The task for In2CO (P4/mmm) is to find the biaxial strain in the (001) plane that brings its volume per atom to 13.43 Å³, within 0.03 Å³, using PBE calculations in GPAW 26.7.0. Available settings for the runs: -2, -1, 0, +1 and +2 %, and no others.

At 0 %, the first calculation returns 13.74 Å³.

Current result is too high, and stretching a crystal usually gives it more volume. That points to -2 %, which comes out at 13.41 Å³.

That is within tolerance, so the search stops here.